Which of these 17 crystals that contain gallium has a transverse speed of sound of 3.677 km/s, within 0.100 km/s? We find out by calculating one candidate after another with PET-OMat-S in UPET.

Here is the volume per atom of each candidate, known from earlier calculations:

```json
[
  {"candidate": "GaIrRe6", "structure": "P4/mmm", "volume per atom (Å³)": 14.9},
  {"candidate": "AlGa4InSb6", "structure": "Cm", "volume per atom (Å³)": 31.1},
  {"candidate": "Sc6Al3Ga2InN12", "structure": "P-1", "volume per atom (Å³)": 10.6},
  {"candidate": "GaAlN2", "structure": "P3m1", "volume per atom (Å³)": 11.2},
  {"candidate": "Al5GaIn2As8", "structure": "Imm2", "volume per atom (Å³)": 25.0},
  {"candidate": "Al2GaSbAs2", "structure": "I-4m2", "volume per atom (Å³)": 25.8},
  {"candidate": "GaCdCuS3", "structure": "Cm", "volume per atom (Å³)": 21.3},
  {"candidate": "TiGa2Ag", "structure": "Heusler", "volume per atom (Å³)": 16.8},
  {"candidate": "Al3GaIn2Sb6", "structure": "P3m1", "volume per atom (Å³)": 32.3},
  {"candidate": "NbGaCo2", "structure": "P4/mmm", "volume per atom (Å³)": 13.1},
  {"candidate": "Sc3GaN4", "structure": "Pmmm", "volume per atom (Å³)": 11.2},
  {"candidate": "Ta6ZnBeGa2", "structure": "Amm2", "volume per atom (Å³)": 16.1},
  {"candidate": "AlGaPN", "structure": "Pmm2", "volume per atom (Å³)": 15.5},
  {"candidate": "AlGaInP3", "structure": "Cm", "volume per atom (Å³)": 22.6},
  {"candidate": "Ga2AgAsSeS", "structure": "C222_1", "volume per atom (Å³)": 24.0},
  {"candidate": "Ga2InN3", "structure": "Imm2", "volume per atom (Å³)": 13.1},
  {"candidate": "Ba4Y2ScGaSe10", "structure": "Cm", "volume per atom (Å³)": 30.6}
]
```

Earlier results for crystals that contain gallium show that those with a larger volume per atom mostly have a lower transverse speed of sound. That guides the choice here.

First candidate: Sc6Al3Ga2InN12. Its transverse speed of sound comes out at 4.747 km/s.

Too high, so we go to a larger volume per atom: TiGa2Ag (16.8 Å³), which gives 1.496 km/s.

Too low, so we go to a smaller volume per atom: GaAlN2 (11.2 Å³), which gives 5.038 km/s.

Since that is too high, we pick a crystal with a larger volume per atom, namely Ta6ZnBeGa2 at 16.1 Å³. It gives 2.624 km/s.

Since that is too low, we pick a crystal with a smaller volume per atom, namely Ga2InN3 at 13.1 Å³. It gives 3.679 km/s.

That matches the target of 3.677 km/s, so this crystal is the one, found after five runs.